Candidates among crystals of space group P2_1/c for a wanted minimum direct gap

The question was which of these 9 crystals of space group P2_1/c has a minimum direct gap of 1.1 eV, give or take 0.1 eV. I ran the candidates one by one with r2SCAN in VASP.

These are the formation energies from earlier calculations, one per candidate.

```
candidate	formation energy (eV/atom)
RhP2	-0.7402
NbGaO4	-2.4088
LuScAl2O6	-3.4021
AuO	-0.1358
NbAlO4	-2.9023
LuScAl2S6	-1.5971
Ge2O3	-1.4778
CuBO2	-1.6915
CdP2	-0.1852
```

Earlier results help here. For crystals of space group P2_1/c, those with a higher formation energy mostly show a smaller minimum direct gap. So the formation energy guides the search. The first run was for AuO. It gave a minimum direct gap of 0.6 eV. That falls short. A crystal with a lower formation energy should help, so I ran RhP2, whose formation energy is -0.7402 eV/atom. It gave 0.9 eV. A straight line through the two latest results hits the target at a formation energy of about -1.1431 eV/atom. The best match left is Ge2O3, at -1.4778 eV/atom, and it gave 2.3 eV. I stopped the search after three runs. We were aiming at 1.1 eV, and the crystal did not turn up. From the results and the search rule, its formation energy should be between -1.4778 eV/atom and -0.7402 eV/atom. There is no untried candidate in that range. The nearest result was for RhP2, at 0.9 eV.